### Matching a wanted surface energy within a set of films with (001) faces

We search among 12 films with (001) faces for one with a surface energy of 0.96 J/m². A difference of 0.10 J/m² is allowed. Each candidate is calculated in turn with PBE in Quantum ESPRESSO.

For each candidate, earlier calculations provide the mean nearest-neighbour distance. The following table collects them.

```
candidate      crystal structure    film  mean nearest-neighbour distance (Å)
YVO4(001)                 I4_1/a   8.5 Å                               1.8253
MnO2(001)                 rutile   7.2 Å                               1.8359
AgAu4(001)                  Immm   7.4 Å                               2.8414
TiAl4(001)                  C2/m  10.2 Å                               2.7176
In2AuSn2(001)               C2/m  12.7 Å                               2.9763
CoGe(001)                  P2_13   7.0 Å                               2.3564
PbTe(001)              rock salt   9.8 Å                               3.1880
Hg(001)                      bcc   5.7 Å                               3.5083
FeMo2(001)                  Fmmm  12.9 Å                               2.5905
YB12(001)                  Fm-3m   7.5 Å                               1.7537
NiPdGe(001)               P4/nmm   6.3 Å                               2.5010
Sc2AlN3(001)                Immm   9.2 Å                               2.0588
```

For films with (001) faces, earlier results link mean nearest-neighbour distance and surface energy. Where the mean nearest-neighbour distance is larger, the surface energy is mostly lower. This helps us pick candidates.

First we calculate Hg(001). Its surface energy is 0.08 J/m².

This lies below the target. So we move to a smaller mean nearest-neighbour distance. In2AuSn2(001) has 2.9763 Å and gives 0.33 J/m².

The result is too low. A crystal with a smaller mean nearest-neighbour distance should help. We choose TiAl4(001), at 2.7176 Å, and get 1.25 J/m².

A linear estimate through the two most recent results gives a mean nearest-neighbour distance of about 2.7991 Å. Of the candidates still available, AgAu4(001) lies nearest at 2.8414 Å, and its result is 0.89 J/m².

The result is close enough to 0.96 J/m², and the search stops here.